Search for the shear strain between [11-20] and [1-100] at which CdTe (wurtzite) reaches a target band gap

At which shear strain between [11-20] and [1-100] does the band gap of CdTe (wurtzite) reach 1.066 eV, within 0.004 eV? Calculations with mBEEF in VASP 6.6.1 answer this. Calculations can be run at 0, +1.5, +3 and +4.5 % only.

Starting at 0 % gives 1.149 eV.

The result of the first run, made at an end of the range, is too high. Only settings on one side are left, and +3 % comes next, giving 1.090 eV.

By a straight line through the last two runs, the target lies near +4.2 %. At +4.5 %, the nearest available setting, the result is 1.064 eV.

That is close enough to the target, so the search stops here.